# Searching over the biaxial strain in the (001) plane for a target volume per atom in YSc5N6 (Pmmm)

In this example we ask at which biaxial strain in the (001) plane the volume per atom of YSc5N6 (Pmmm) reaches 12.104 Å³, within 0.030 Å³. We answer the question with calculations using MACE-MPA-0 in MACE. The available settings are limited to -3, -2, -1 and 0 %, and the answer must be sought among these.

We begin at -2 % and obtain 11.731 Å³. The value so far is too low. We know that stretching a crystal usually gives it more volume, so the next setting to try is 0 %. It gives 12.115 Å³.

This is within the tolerance of the target, so the search ends here after two runs. An interpolation between the runs suggests that the value of exactly 12.104 Å³ corresponds to roughly -0.06 %.